Strain along [11-20] under uniaxial stress as a control on the volume per atom of Sr3Zr2NbO9 (P-3m1)

At which strain along [11-20] under uniaxial stress does the volume per atom of Sr3Zr2NbO9 (P-3m1) come to 14.181 Å³, within 0.005 Å³? Calculations with PBE in the unnamed code are used to answer this. The available settings were limited to 0, +0.75, +1.5 and +2.25 %.

Starting at 0 %, the calculation gives 14.140 Å³.

So far the result is too low, and because stretching a crystal usually gives it more volume, the search moves to +0.75 %. There the calculation gives 14.181 Å³.

Here the target of 14.181 Å³ is met within the tolerance, after two runs in total.